# Tuning the volume per atom of MnGeO3 (R-3) through the strain along [0001] under uniaxial stress

To find the strain along [0001] under uniaxial stress for which the volume per atom of MnGeO3 (R-3) equals 10.463 Å³ within 0.010 Å³, we run a series of rigid-ion Morse calculations in LAMMPS. Runs can be carried out at -2, -1, 0, +1 and +2 % but not in between or beyond these settings.

The first run, at -2 %, gives 10.396 Å³. So far the value is too low. Since stretching a crystal usually gives it more volume, the next run moves to the side that this points to, with 0 %, and gives 10.532 Å³. A linear estimate from the last two results puts the target near -1.0 %. We therefore run at -1 %, the closest available setting, and obtain 10.464 Å³. This meets the tolerance, and the search ends here, having taken three runs in total.